Among 9 crystals that contain gallium, a crystal with a minimum optical phonon frequency of 41.61 cm⁻¹, within 2.00 cm⁻¹, is sought. Each candidate is calculated in turn with r2SCAN using the unnamed plane-wave code.

The candidates and their known mean atomic mass are as follows.

```
candidate    structure  mean atomic mass (u)
GaAlSb2           P3m1                  85.1
NbGaO4            C2/m                  37.8
Lu2Ga8Cu        P4/mmm                  88.3
GaAgHg2Te4       I-42m                 136.1
Al2Ga4As3P3       P3m1                  54.2
GaIn3AsN3         P3m1                  66.4
Ga2SbAs         Pmn2_1                  84.0
MgGaInO4          Imma                  39.0
Ga2InP3          I-4m2                  57.9
```

As a guide, earlier data on crystals that contain gallium show that the minimum optical phonon frequency is mostly lower for those whose mean atomic mass is higher.

1. The calculation for NbGaO4, chosen first, gives a minimum optical phonon frequency of 110.83 cm⁻¹.
2. The value lies above the target, so Lu2Ga8Cu, whose mean atomic mass is higher at 88.3 u, is calculated next. It gives 61.53 cm⁻¹.
3. This is above the target, so the next candidate has a higher mean atomic mass: GaAgHg2Te4, with a mean atomic mass of 136.1 u. It gives 22.34 cm⁻¹.

Outcome of the screening: no match. Expected range of mean atomic mass, from the results and the search rule: 88.3 u to 136.1 u. Untried candidates in that range: none. Closest computed value: 22.34 cm⁻¹, for GaAgHg2Te4.